We used VASP with rev-vdW-DF2 to work out which biaxial strain in the (0001) plane gave As (R-3m) a strain normal to the plane of 1.38 %, allowing 0.30 % either way. Only the settings -2.4, -1.2, +1.2 and +2.4 % are admissible for the calculations.

Our first try was at +2.4 %, which came out at -2.83 %.

At this point the value was too low. We knew that a crystal that is stretched in a plane usually gets thinner across it, so we moved to -1.2 %, which gave 1.56 %.

That landed within the tolerance, which ended the search.

By interpolation between the runs, the setting for exactly 1.38 % was about -1.05 %.